It was to be determined at which biaxial strain in the (10-10) plane the volume per atom of LiPd (WC type) comes to 14.2 Å³ within 0.1 Å³. Calculations were performed with GPAW at the PBE level. Only the settings -1.5, 0, +1.5 and +3 % can be used for the runs.

Initially, -1.5 % was used, and 13.9 Å³ was obtained. A value that is too low has been obtained up to this point. Since stretching a crystal usually gives it more volume, the setting 0 % is selected next, and the result is 14.2 Å³. The tolerance is met, and the search is concluded with two runs in total.